Let us ask at what pressure the mean nearest-neighbour distance of Nd2NiO4 (I4/mmm) equals 2.0902 Å, allowing a tolerance of 0.0020 Å. The answer comes from calculations with SevenNet-l3i5, made in SevenNet 0.13.0. For this question the available settings are 0, 3, 6 and 9 GPa, and the answer must be drawn from among them.

The search starts at 0 GPa, where the calculation gives 2.1142 Å. It helps here to recall that pressure usually brings the atoms closer together. The value obtained so far is too high, so the next run uses 6 GPa, on the side this indicates, and yields 2.0906 Å. This is close enough to the target, and no further run is needed.